**Maximum zone-centre phonon frequency without LO shift across crystals of space group P-4m2 that contain phosphorus and choice of a crystal with the wanted value**

Among 11 crystals of space group P-4m2 that contain phosphorus, one with a maximum zone-centre phonon frequency without LO shift of 269.1 cm⁻¹ to within 10.0 cm⁻¹ was sought. Candidates were calculated one at a time with PET-OMat-S in UPET.

The bulk modulus of each candidate, known from earlier calculations, is listed in the following table.

| candidate | bulk modulus (GPa) |
|---|---|
| In2AsP | 52.68 |
| In6Sb5P | 40.65 |
| Li2CrCoP2 | 60.85 |
| Ni2PCl | 78.09 |
| InBP2 | 92.77 |
| Al2SbP | 62.72 |
| Co2PCl | 76.67 |
| Al2AsP | 73.84 |
| Ga2AsP | 65.53 |
| GaBP2 | 110.45 |
| In3AsP2 | 54.20 |

Since, for crystals of space group P-4m2 that contain phosphorus, a higher bulk modulus has mostly been found together with a higher maximum zone-centre phonon frequency without LO shift, this trend served as a guide for the choice.

Calculation starts with In3AsP2, which gives 307.3 cm⁻¹. As the value is above the target, In2AsP is chosen next for its lower bulk modulus of 52.68 GPa, and it gives 281.1 cm⁻¹. Too high. A crystal with a lower bulk modulus is chosen, In6Sb5P (40.65 GPa), and gives 254.5 cm⁻¹. No crystal meeting the criterion was found. Taken together, the computed results and the search rule place the required bulk modulus between 40.65 GPa and 52.68 GPa, and none of the candidates not yet computed lies in this window. The nearest value obtained was 281.1 cm⁻¹, for In2AsP.